### Tuning the transverse strain of In2S3 (R-3c) by strain along [11-20] under uniaxial stress

At what strain along [11-20] under uniaxial stress does In2S3 (R-3c) have a transverse strain of -0.202 %, within 0.040 %? PBEsol runs in VASP 6.6.1 are used to find out. The available settings are -1, -0.5, +0.5 and +1 %, and nothing in between can be run.

Starting at +1 % yields -0.358 %. The value so far is too low. Since a crystal that is stretched in one direction usually shrinks across it, the next setting is +0.5 %. It gives -0.181 %. This lies within the tolerance. Done in two runs. For exactly -0.202 %, interpolation between runs gives about +0.559 %.